Suppose we need a crystal with a formation energy of -0.612 eV/atom, within 0.100 eV/atom, from a set of 9 crystals of space group P4/mmm. Calculations with PBEsol in GPAW are done for one candidate after another.

Earlier calculations provide the mean nearest-neighbour distance of each candidate, and we list these values here.

| candidate | mean nearest-neighbour distance (Å) |
|---|---|
| ScAlIn2O6 | 2.0317 |
| CdPbSe2 | 2.9281 |
| Rb2NaBiF6 | 2.3572 |
| Co2NiPd | 2.4844 |
| Sr2CaTa3O9 | 2.1680 |
| La2CdGeO6 | 2.0981 |
| Sr2ZrSnO6 | 2.2068 |
| MgZnS2 | 2.5496 |
| Ba2TiNbO6 | 2.1704 |

In earlier results for crystals of space group P4/mmm, the mean nearest-neighbour distance and the formation energy mostly rise together, those with a larger mean nearest-neighbour distance having a higher formation energy. We follow this trend in choosing. We begin with Sr2CaTa3O9, which gives -2.904 eV/atom. The value lies below the target, so the next candidate should have a larger mean nearest-neighbour distance. We choose MgZnS2 (2.5496 Å) and obtain -1.018 eV/atom. The result is too low. Following the rule of thumb, we pick CdPbSe2, which has a larger mean nearest-neighbour distance of 2.9281 Å, and obtain -0.449 eV/atom. A search of this kind can end without a result, and this one did. The rule that steered the search, together with the values already obtained, places the wanted mean nearest-neighbour distance between 2.5496 Å and 2.9281 Å. None of the remaining candidates lies in that interval, and the closest result, -0.449 eV/atom, belonged to CdPbSe2.